Which of the films with (100) faces reaches a chosen ionisation energy

The task is to find, among 12 films with (100) faces, a crystal with an ionisation energy of 5.835 eV within 0.080 eV. We use PBEsol in VASP and treat the candidates one by one.

Earlier calculations give the band gap of each candidate, as the following table lists.

| candidate | crystal structure | film | band gap (eV) |
|---|---|---|---|
| Mg2CdO3(100) | C2/m | 19.8 Å | 1.737 |
| Al5As3P2(100) | Imm2 | 4.0 Å | 2.007 |
| GePbSeS(100) | Pmn2_1 | 4.1 Å | 1.107 |
| KLaTi2O6(100) | I-42m | 8.2 Å | 2.312 |
| NbAlO4(100) | C2/m | 17.4 Å | 3.175 |
| RbTlO(100) | P4/nmm | 12.7 Å | 0.542 |
| Bi2Se3(100) | Pnma | 17.5 Å | 0.951 |
| Mg3TeSeS(100) | Imm2 | 6.4 Å | 2.099 |
| Al2Ga3Sb4P(100) | Imm2 | 8.5 Å | 0.338 |
| LaScO3(100) | Pnma | 8.6 Å | 3.621 |
| CdPb3Te4(100) | C2/m | 7.3 Å | 0.317 |
| TeSe5(100) | C2 | 5.3 Å | 0.440 |

The choice of candidates draws on earlier results for films with (100) faces: within this group, a higher ionisation energy mostly accompanies a larger band gap. We take NbAlO4(100) first and obtain an ionisation energy of 7.672 eV. We are above the target and move to GePbSeS(100), whose band gap of 1.107 eV is smaller. This gives 4.747 eV. The last two results, joined by a straight line, point to a band gap of about 1.876 eV. Of the candidates left, Al5As3P2(100) (2.007 eV) comes closest, and its calculation returns 5.802 eV. This crystal matches the target 5.835 eV and ends the search after three runs.